The question is which of 11 crystals of four elements has a minimum direct gap of 0.31 eV. A tolerance of 0.04 eV is allowed. Each candidate is calculated one at a time with LDA in CP2K 2026.2. The geometry of each crystal was first relaxed with PBEsol.

Below, each candidate appears with its known mean atomic mass.

```
candidate	structure	mean atomic mass (u)
Na2Ga2Te3Se	Fmm2	81
YSc4In2N7	Cm	43
GaInCu2O4	P-3m1	47
MgCd4Te3Se2	I-4m2	101
AlGa5As3P3	Cm	58
KScTi2O6	Amm2	28
Mg6Te2SeS3	P3m1	48
Zr2CdHgS6	R32	69
Al2Ga2AsP3	Pm	45
AlGa2AsN4	Pm	37
Zn3CdHgSe5	Imm2	90
```

Among crystals of four elements, a higher mean atomic mass mostly goes with a smaller minimum direct gap. Earlier results show this. We use it to pick the next candidate.

Mg6Te2SeS3 is calculated first. Its minimum direct gap is 1.08 eV.

This is too high. So a crystal with a higher mean atomic mass comes next. That is Zr2CdHgS6, with a mean atomic mass of 69 u. It gives 1.07 eV.

The result lies above the target. So we move to a higher mean atomic mass. Zn3CdHgSe5, with 90 u, gives 0.31 eV.

This crystal is the one we were looking for. The search ends.